## Finding a crystal with a set bulk modulus among crystals with the rock-salt structure

We search 11 crystals with the rock-salt structure for a bulk modulus of 97.8 GPa, within 3.0 GPa, running LDA in SIESTA 5.4.2 for one candidate at a time.

Earlier calculations give the following values of mean nearest-neighbour distance for the candidates:

```
candidate  mean nearest-neighbour distance (Å)
YP                                      2.7803
SnTe                                    3.1349
NbC                                     2.2166
ZrGe                                    2.6904
YSe                                     2.8301
HgTe                                    2.9472
MgO                                     2.0934
CdSe                                    2.7997
TiAs                                    2.5515
SiSn                                    2.7905
HgSe                                    2.8105
```

Among crystals with the rock-salt structure, a larger mean nearest-neighbour distance has mostly gone with a lower bulk modulus in earlier results, and this guides which candidate we try. We start with SiSn. Its bulk modulus comes out as 73.6 GPa. The result is below the target, which points to a crystal with a smaller mean nearest-neighbour distance. For ZrGe, with a mean nearest-neighbour distance of 2.6904 Å, the value obtained is 130.4 GPa. A straight line through the last two results puts the target at a mean nearest-neighbour distance of about 2.7479 Å. Of the remaining candidates, YP comes closest, with 2.7803 Å, and gives 96.6 GPa. This is the crystal we were looking for, so the search ends here.